The question was at which biaxial strain in the (110) plane the band gap of PbO (P4/nmm) reaches 1.41 eV, within 0.02 eV. I answered it with LDA calculations in FLEUR MaX-R8.1. These calculations start from structures that had already been relaxed with r2SCAN+rVV10. Runs are possible at -1.5, 0, +1.5 and +3 % and at no setting in between.

The run at 0 % came first, with 1.18 eV.

It came out too low. To find out which way to go, I ran +1.5 % as well and got 1.29 eV.

The last two runs, joined by a straight line, point to roughly +3.1 %. I used +3 %, the closest available, and it gave 1.40 eV.

With that, the target of 1.41 eV is met within the tolerance, and the search is done.